For TiMo (Cmmm), which thickness of a film with (100) faces gives a mean nearest-neighbour distance of 2.599 Å within 0.002 Å? Calculations with PBE in VASP 6.6.1 answer this. The calculations cover 4.8, 6.4, 7.9 and 9.5 Å. No other settings are available.

We begin at 4.8 Å and get 2.583 Å.

Too low on the first run, which used an end setting. The remaining settings all lie on one side. Next: 6.4 Å. Result: 2.586 Å.

Still short of the target. We continue in the same direction to 9.5 Å and get 2.620 Å.

Bracket: 6.4 Å to 9.5 Å. Next setting inside the bracket: 7.9 Å. Result: 2.600 Å.

This is within the tolerance. The search ends after four runs.